How the mean nearest-neighbour distance of NaN3 (R-3m) depends on pressure

The target is a mean nearest-neighbour distance of 1.5029 Å for NaN3 (R-3m), within 0.0020 Å. I varied the pressure and calculated each setting with PBEsol in CP2K. I can only run it at 0, 1.5, 3 and 6 GPa.

I started at 0 GPa. That gives 1.5271 Å. The current value is too high. The relevant fact here is that pressure usually brings the atoms closer together. Following it, the next setting is 3 GPa. That run gives 1.5016 Å.

That is close enough to the target of 1.5029 Å, and I stopped there. An interpolation between the runs places exactly 1.5029 Å near 2.85 GPa.